Screening crystals of four elements for a specified volume per atom

This entry documents a search among 11 crystals of four elements for a volume per atom of 26.329 Å³ (tolerance 0.600 Å³), evaluating candidates individually with r2SCAN in VASP.

The candidates and their known mean atomic mass are as follows.

| candidate | structure | mean atomic mass (u) |
|---|---|---|
| Ba2ScTiO6 | Fm-3m | 46.3 |
| CoNiPdSi6 | Imm2 | 43.6 |
| MnZnSb2O7 | C2 | 43.3 |
| Al3In3As2N4 | P3m1 | 52.6 |
| ZrTa3Nb2N3 | Cm | 95.8 |
| Ga3AgAs2Te2 | P-4m2 | 90.3 |
| HfCrCN | Cm | 64.1 |
| AlGaIn8As10 | Cm | 88.2 |
| CdAu2GeSe4 | Amm2 | 111.9 |
| ZnHg2PbTe4 | R3m | 148.0 |
| La2GaRuO6 | I4/m | 54.5 |

In earlier results for crystals of four elements, the volume per atom was mostly larger when the mean atomic mass was higher. This tendency is used to select among the candidates. The first candidate is ZrTa3Nb2N3, with a volume per atom of 13.738 Å³. Too low, so the search moves to a higher mean atomic mass. ZnHg2PbTe4, with 148.0 u, gives 36.316 Å³. As the result exceeds the target, the next candidate should have a lower mean atomic mass. CdAu2GeSe4, with 111.9 u, yields 26.393 Å³. This value lies within the tolerance, which identifies the crystal sought. The search stops after three runs.